Among 13 crystals that contain palladium, a crystal with a shear modulus of 55.5 GPa, within 2.0 GPa, was sought. Candidates were calculated one after another with MACE-MPA-0 in MACE.

Values of the volume per atom, taken from earlier calculations, were available for all candidates and are listed below.

```
candidate            volume per atom (Å³)
SrFePdGe2 (I-4m2)                    19.4
NiPdPt (P3m1)                        14.2
CoPd3Si2Ge2 (Pm)                     14.7
Fe3Pd4Pt (P4/mmm)                    14.5
PdPt3Sb8 (R-3)                       23.5
VPd4Ge (P-6m2)                       15.1
NiPd2RuSi8 (Cm)                      15.3
NiPdBi2 (P-3m1)                      21.4
Co2Ag5Pd2Sn3 (P3m1)                  17.4
ScCoPd (Imma)                        15.7
PdPtSi4 (Fdd2)                       16.2
AlFePdRh (Pmmm)                      14.0
FePd3 (Cu3Au type)                   14.8
```

Among crystals that contain palladium, a larger volume per atom had mostly gone with a lower shear modulus in earlier results, and the candidates were chosen accordingly. The first candidate was Fe3Pd4Pt, with a shear modulus of 74.3 GPa. A result that high called for a larger volume per atom. The next candidate, Co2Ag5Pd2Sn3, with a volume per atom of 17.4 Å³, gave 14.6 GPa. A straight line through the last two results put the target at a volume per atom of about 15.4 Å³. Of the remaining candidates, NiPd2RuSi8 (15.3 Å³) came nearest and gave 17.9 GPa. The result fell short of the target, and CoPd3Si2Ge2, whose volume per atom was 14.7 Å³, was chosen for its smaller volume per atom. It gave 54.9 GPa. The result matched the target of 55.5 GPa within the tolerance, so this crystal was the one sought.